Which biaxial strain in the (001) plane gives SrZrO3 (I4/mcm) a density of 5.57 g/cm³, to a tolerance of 0.02 g/cm³? Runs with PBEsol in VASP 6.6.1 settle the question. Calculations are available at the following settings only: -2.4, -1.2, 0, +1.2 and +2.4 %.

The initial run is made at 0 % and gives 5.48 g/cm³. It is known that stretching a crystal usually lowers its density. With the current value too low, the appropriate next setting is therefore −2.4 %, giving 5.68 g/cm³. A straight line through the last two runs reaches the target at about −1.1 %. The nearest available setting, −1.2 %, gives 5.58 g/cm³. The search concludes at −1.2 %, where the value of 5.58 g/cm³ satisfies the target of 5.57 g/cm³, after three runs.